Which of 11 crystals of space group I-4 has a volume per atom of 29.28 Å³, within 0.80 Å³? The volume per atom is calculated for one candidate at a time with PET-OMAD-S in UPET 0.3.1. Each candidate's mean atomic mass is already available, as listed here.

| candidate | mean atomic mass (u) |
|---|---|
| ScAl2InN4 | 33.72 |
| ZrSnSe4 | 87.64 |
| CdSO4 | 34.74 |
| Si4Ge5Sn | 59.42 |
| Si2Ge4SnPb | 84.07 |
| SnSiO4 | 35.13 |
| Li2SnPbTe4 | 106.27 |
| Zn4TeSe2S | 72.39 |
| AlInAg2Te4 | 108.49 |
| LiGa2AgTe4 | 95.58 |
| ZrHfTiGeO8 | 43.18 |

Previous work on crystals of space group I-4 shows that their mean atomic masses and volumes per atom mostly increase together, which guides the selection.

The first candidate is CdSO4, with a volume per atom of 17.82 Å³.

To raise the result, we choose Zn4TeSe2S, whose mean atomic mass of 72.39 u is higher. The calculation gives 22.84 Å³.

The result is below the target. We turn to LiGa2AgTe4, whose mean atomic mass is higher at 95.58 u, and obtain 29.56 Å³.

With a value this close to the target of 29.28 Å³, this crystal is the answer, found after three runs.